### Density of PdPt2IrSi4 (Pm) as a function of biaxial strain in the (010) plane

The aim is to find the biaxial strain in the (010) plane at which PdPt2IrSi4 (Pm) has a density of 11.63 g/cm³ to within 0.01 g/cm³. Each run is an LDA calculation in SIESTA. The accessible settings are limited to -1, 0, +1 and +2 %.

The search begins at 0 %, with a result of 11.54 g/cm³. The current value is too low. It is known that stretching a crystal usually lowers its density. Accordingly, -1 % comes next and yields 11.63 g/cm³. With the result this close to 11.63 g/cm³, within the tolerance, no further runs are needed. The search took two runs.